This search covers 12 crystals of space group Amm2. The goal is an effective hole mass of 1.558 mₑ, within 0.060 mₑ. Each candidate is calculated in turn with PBEsol in VASP.

The following values of the band gap were calculated earlier. There is one per candidate.

| candidate | band gap (eV) |
|---|---|
| Mg2CdHgSeS3 | 1.12 |
| Mg3CdH6F2 | 2.58 |
| Na5LiS6 | 0.59 |
| Ca2TaBiO6 | 3.18 |
| Al3InAs4 | 1.11 |
| ScTaPb2O6 | 2.73 |
| AlGaIn2AsP3 | 0.71 |
| Sr3HfTiSnO9 | 2.84 |
| CsKPb2Br6 | 1.87 |
| Zr2HfSnO8 | 2.87 |
| Na3LiCr2O8 | 2.67 |
| La2YAlO6 | 2.74 |

Among crystals of space group Amm2, a larger band gap usually goes with a larger effective hole mass. The search uses this to pick the next candidate.

The search starts with CsKPb2Br6. The result is 0.262 mₑ.

The value is too low. The next crystal, Ca2TaBiO6, has a larger band gap of 3.18 eV. The result is 1.569 mₑ.

This crystal reaches 1.558 mₑ within the tolerance. The search stops here.